# Screening crystals that contain germanium by mean nearest-neighbour distance

This search asks which of 11 crystals that contain germanium has a mean nearest-neighbour distance of 2.3380 Å to within 0.0300 Å. Candidates are calculated one by one with LDA, using SIESTA. For guidance, the table below gives the known mean atomic mass of each candidate.

```
candidate          mean atomic mass (u)
SiGe2Pb (P3m1)                     95.1
GeSnSb2 (R3m)                     108.7
Ga2Ge3Te6 (R3m)                   102.1
GeSn2C (P-4m2)                     80.5
Si7Ge (R-3m)                       33.7
NbSi4Ge4C (R3m)                    50.8
SiGe6Sn3 (R3m)                     82.0
SrGe2PbO6 (Fm-3m)                  53.6
GeSnPb2 (P3m1)                    151.4
Ru3Mo3SiGe2 (P-6)                  84.9
ZrGeO4 (Cmmm)                      38.0
```

Among crystals that contain germanium, a higher mean atomic mass has in earlier results mostly gone with a larger mean nearest-neighbour distance, and we use this to pick the next candidate.

The first candidate is GeSnSb2, and its mean nearest-neighbour distance comes out as 2.7655 Å. Since the value is too high, we move to NbSi4Ge4C, which has a lower mean atomic mass (50.8 u). The result is 2.2538 Å. Linear estimation from the last two results points to a mean atomic mass of about 60.3 u. Next is SrGe2PbO6, closest at 53.6 u, giving 2.0605 Å. The result for SrGe2PbO6 moved away from the target, against the rule of thumb. So the mean atomic mass is not all that counts. We continue the search. Since the value is too low, we move to Ru3Mo3SiGe2, which has a higher mean atomic mass (84.9 u). The result is 2.4495 Å. A linear estimate from the last two results places the target near a mean atomic mass of 75.9 u. The closest remaining candidate is GeSn2C, with 80.5 u. It gives 2.3496 Å. The search ends here, since this crystal is the one sought.